### Biaxial strain in the (10-10) plane as a means to set the volume per atom of Mo2C (CdI2 type)

The aim here is to find the biaxial strain in the (10-10) plane that gives Mo2C (CdI2 type) a volume per atom of 12.527 Å³, within 0.020 Å³. All runs use mBEEF, in VASP 6.6.1. The calculations cover only the settings -1.5, -0.75, 0, +0.75 and +1.5 %.

The search starts at 0 %. This gives 12.291 Å³. The next run uses +0.75 % and gives 12.411 Å³. This choice follows from the last result, which was too low, and from the fact that stretching a crystal usually gives it more volume.

A straight line through the last two points crosses the target at about +1.48 %. The run at +1.5 %, the nearest setting, gives 12.535 Å³. This meets the target of 12.527 Å³ within the tolerance. The search is complete.